### A target maximum zone-centre phonon frequency without LO shift among crystals of space group Imm2 that contain oxygen

Calculations with SevenNet-l3i5+D3(BJ) in SevenNet are made, candidate by candidate, to find which of 12 crystals of space group Imm2 that contain oxygen reaches a maximum zone-centre phonon frequency without LO shift of 902 cm⁻¹ within 10 cm⁻¹. Values of mean nearest-neighbour distance from earlier calculations are available for all candidates. They are given below.

| candidate | mean nearest-neighbour distance (Å) |
|---|---|
| HfSi2GeO8 | 1.808 |
| SrCaZr2O6 | 2.163 |
| MgSc2SnO6 | 2.024 |
| ZnSiO3 | 1.833 |
| MgSc2HfO6 | 2.009 |
| SrCaHf2O6 | 2.140 |
| MgSc2PbO6 | 2.053 |
| BaCaTi2O6 | 2.052 |
| AlInCu2O4 | 1.897 |
| BaTi2SnO6 | 1.994 |
| ZrSi2GeO8 | 1.811 |
| Sc2CO5 | 1.645 |

A trend is known from earlier results for crystals of space group Imm2 that contain oxygen: a larger mean nearest-neighbour distance mostly goes with a lower maximum zone-centre phonon frequency without LO shift. It is applied here to guide the choice.

Calculation of the first candidate, MgSc2SnO6, yields 667 cm⁻¹.

With the result too low, AlInCu2O4 is calculated next, as its mean nearest-neighbour distance of 1.897 Å is smaller. The value obtained is 750 cm⁻¹.

A straight-line estimate through the last two results gives a mean nearest-neighbour distance of about 1.664 Å. The nearest remaining candidate, Sc2CO5 at 1.645 Å, yields 1543 cm⁻¹.

From a straight line through the two most recent points, a mean nearest-neighbour distance of about 1.849 Å is expected to meet the target. Among those left, ZnSiO3 (1.833 Å) is nearest, and its result is 846 cm⁻¹.

The last two results, joined by a straight line, point to a mean nearest-neighbour distance of about 1.818 Å. The candidate ZrSi2GeO8, with 1.811 Å, lies closest and gives 902 cm⁻¹.

The target of 902 cm⁻¹ is met, so this is the crystal that was looked for.